The task is to find, among 8 crystals of space group I-42m, one whose mean nearest-neighbour distance is 2.461 Å, within 0.020 Å. Candidates are calculated one after another with vdW-DF-C09 in SIESTA 5.4.2. The mean atomic mass of each candidate is already known and listed below:

<table>
<tr><th>candidate</th><th>mean atomic mass (u)</th></tr>
<tr><td>KYNb2O6</td><td>40.98</td></tr>
<tr><td>AgIO4</td><td>49.79</td></tr>
<tr><td>BaNa2SiSe4</td><td>65.91</td></tr>
<tr><td>BaNa2SiS4</td><td>42.45</td></tr>
<tr><td>Cu2HgSnSe4</td><td>95.28</td></tr>
<tr><td>SrLi4Pb3N4</td><td>66.08</td></tr>
<tr><td>Ag2HgSnSe4</td><td>106.37</td></tr>
<tr><td>Au2HgSnSe4</td><td>128.64</td></tr>
</table>

Earlier results for crystals of space group I-42m point to a trend. A higher mean atomic mass mostly comes with a larger mean nearest-neighbour distance, so we pick candidates accordingly.

The calculation for AgIO4, our first candidate, gives a mean nearest-neighbour distance of 1.955 Å.

The result is below the target, which points to a crystal with a higher mean atomic mass. For Ag2HgSnSe4, with a mean atomic mass of 106.37 u, the value obtained is 2.612 Å.

A straight line through the last two results puts the target at a mean atomic mass of about 93.37 u. Of the remaining candidates, Cu2HgSnSe4 comes closest, with 95.28 u, and gives 2.464 Å.

This is the crystal we were looking for, so the search ends here.